This section looks for the share of Pb replaced by Sb at which MnCo2Pb (Heusler) has a density of states near the Fermi level of 0.280 states/eV per atom. A deviation of 0.020 states/eV per atom is allowed. The calculations use r2SCAN in VASP 6.6.1. The calculations can only be done at 0, 25, 50, 75 and 100 %.

A first run is made at 0 %. It gives 0.700 states/eV per atom. A value above the target at the end of the range leaves only one direction open. The run with 25 % comes next and gives 0.555 states/eV per atom. A linear estimate from the last two runs puts the target near 72 %. The closest setting I can use is 75 %. The result there is 0.274 states/eV per atom. This value is close enough to 0.280 states/eV per atom. No further runs are needed.